We look for the pressure at which Si7GeC6 (R3m) has a mean nearest-neighbour distance of 1.9226 Å, within 0.0007 Å. The runs use rev-vdW-DF2 in VASP. The set of settings for which results can be obtained is limited to 0, 1, 2 and 4 GPa.

The search begins at 1 GPa, where the value is 1.9261 Å.

The current result is too high. It is known that pressure usually brings the atoms closer together. The search therefore moves to 4 GPa, which yields 1.9153 Å.

A line through the last two points meets the target at about 2.0 GPa. The run at 2 GPa, the nearest setting, yields 1.9223 Å.

The result lies within the tolerance, and the search stops here, after three runs.